The aim was to find the biaxial strain in the (010) plane for which the minimum direct gap of HfSi2SnO8 (P2) equals 3.144 eV to within 0.010 eV. To this end, LDA calculations were run with GPAW. Structural relaxation had been performed with PBE before the calculations reported here. Calculations can be performed only at the following settings: -1, 0, +1 and +2 %.

Initially, −1 % was used, and 3.274 eV was obtained. A value above the target was obtained in the first run, which used a setting at one end of the range. The search is therefore continued on the one remaining side, with +1 %. The result is 3.151 eV. This lies within the tolerance, and the search is ended.